Finding a crystal with a wanted density among crystals that contain oxygen

We search 12 crystals that contain oxygen for a density of 6.6 g/cm³, within 0.2 g/cm³. Candidates are calculated one by one with PBE+D3(BJ) in GPAW.

As a guide, here is the known mean atomic mass of every candidate.

| candidate | mean atomic mass (u) |
|---|---|
| RbKSn2O3 (R-3m) | 59 |
| V2WMoO10 (P-4) | 39 |
| P2TeO8 (C2/m) | 29 |
| PtSO (R3m) | 81 |
| WMoO4 (P-6m2) | 57 |
| CdSnO2 (Pmm2) | 66 |
| HfSb2H2O6 (P-3m1) | 47 |
| MgCdH4O4 (C2/m) | 20 |
| CrO3 (Ama2) | 25 |
| Al2O3 (R-3c) | 20 |
| BiClO (P4/nmm) | 87 |
| Pb2CO2 (I-4m2) | 92 |

Among crystals that contain oxygen, those with a higher mean atomic mass mostly have a higher density, according to earlier results. The search follows this.

1. The first candidate is Pb2CO2. Its density comes out as 9.3 g/cm³.
2. This lies above the target. We move to a lower mean atomic mass and pick RbKSn2O3 (59 u). It gives 4.4 g/cm³.
3. A straight line through the last two results puts the target at a mean atomic mass of about 74 u. The closest remaining candidate is PtSO, at 81 u. It gives 8.0 g/cm³.
4. With a straight line through the last two results, we expect the target near a mean atomic mass of 72 u. We take CdSnO2 (66 u) and get 6.6 g/cm³.

The target was 6.6 g/cm³, and this crystal meets it. We stop after four runs.